The mean nearest-neighbour distance of Al2O3 (C2/m) depends on the thickness of a film with (001) faces. We look for the thickness of a film with (001) faces that gives 1.7592 Å, within 0.0010 Å. For this we run SevenNet-0 calculations in SevenNet 0.13.0. Only a fixed set of settings is available. These are 5.5, 10.9, 16.4 and 21.9 Å.

The first run is at 21.9 Å. It gives 1.7892 Å.
The first run used the setting at one end of the range, and its result was too high. Only settings on one side of it are left. The next run uses 16.4 Å. It gives 1.7847 Å.
The result moved toward the target and stopped short. The next setting is 10.9 Å, further on. It yields 1.7780 Å.
The direction was right, but the step was too small. The next run is at 5.5 Å. The result is 1.7593 Å.
This value is close enough to the target. No further runs are needed.